The question is which of 8 crystals that contain aluminium reaches a refractive index of 2.42, within 0.03. Each candidate is calculated in turn, with PBE in VASP.

The band gap of every candidate is known from earlier calculations:

```
candidate	band gap (eV)
Al4AsP3 (Amm2)	1.349
Al2GaInN4 (P-42m)	1.771
Li2ScAlO4 (P-3m1)	3.466
NbAlO4 (P-4m2)	2.190
Al5InAs6 (P31m)	1.336
Al2B3P5 (C2)	1.031
ScAlN2 (R3m)	2.992
YAl2InN4 (P-42m)	1.261
```

Among crystals that contain aluminium, a larger band gap mostly goes with a lower refractive index, according to earlier results. We use this to choose the next candidate.

1. The first candidate, NbAlO4, gives 2.47.
2. Too high. So the next candidate has a larger band gap. This is ScAlN2, at 2.992 eV. Result: 2.44.

It matches 2.42 within the tolerance. The search ends with this crystal.